Tuning the biaxial strain in the (010) plane to reach a chosen mean nearest-neighbour distance for YSc6N7 (C2/m)

Using PBE in SIESTA 5.4.2, we searched for the biaxial strain in the (010) plane at which the mean nearest-neighbour distance of YSc6N7 (C2/m) equalled 2.2106 Å within 0.0020 Å. Calculations were limited to the settings -2, -1, 0, +1 and +2 %.

The search started with a run at 0 %, which gave 2.2393 Å.

At this stage the value was too high. It is known that stretching a crystal usually moves its atoms apart. The search therefore continued with -1 %, and the result was 2.2259 Å.

Drawing a straight line through the last two results, we estimated the target at about -2.1 %. We ran at -2 %, the nearest available setting, and obtained 2.2113 Å.

This was within the tolerance of the target, and the search ended after three runs.

The following table summarises the runs in the order in which they were done.

| strain (%) | mean nearest-neighbour distance (Å) |
|---|---|
| 0 | 2.2393 |
| -1 | 2.2259 |
| -2 | 2.2113 |